### Selection by electron affinity within films that contain oxygen

Which of 12 films that contain oxygen has an electron affinity of 4.374 eV, to within 0.200 eV? To answer this, candidates are calculated one after another with AM05, using SIESTA. All calculations start from structures that had previously been relaxed with r2SCAN.

Earlier calculations provide the band gap for every candidate, as set out in the following table.

```
candidate	crystal structure	film	band gap (eV)
ZrTiO4(010)	P2_1/m	3.8 Å	4.0
Y2Si2O7(010)	P2_1/c	5.4 Å	3.9
LiNbO3(11-20)	R3c	5.1 Å	3.5
Zn3SO2(110)	Cmc2_1	15.3 Å	1.8
LaLuO3(11-20)	P3m1	5.6 Å	3.0
Ba2YNbO6(110)	Fm-3m	11.9 Å	2.9
GeSnO4(100)	I-4m2	3.9 Å	2.3
SiGeO4(001)	P2_1/c	4.7 Å	4.3
SiO2(001)	C2/c	3.4 Å	4.9
LiBO2(010)	P2_1/c	8.7 Å	5.7
TiGeO4(001)	P2_1/c	9.8 Å	1.9
Ta2O5(010)	Pmmn	13.0 Å	0.9
```

Among films that contain oxygen, earlier results indicate that a larger band gap mostly goes with a smaller electron affinity. The selection of candidates is guided accordingly.

The search started from ZrTiO4(010), for which the calculated electron affinity is 3.351 eV. The result lies below the target. Accordingly, Ba2YNbO6(110) was selected, whose band gap of 2.9 eV is smaller. Its calculation yielded 2.074 eV. For Ba2YNbO6(110), the rule of thumb did not hold: the result moved away from the target. Evidently more than the band gap is involved, and the search proceeds. Because the result is too low, a candidate with a smaller band gap followed, namely Ta2O5(010) with 0.9 eV. The calculated value is 4.534 eV. This identifies the crystal sought, and no further candidates need to be examined.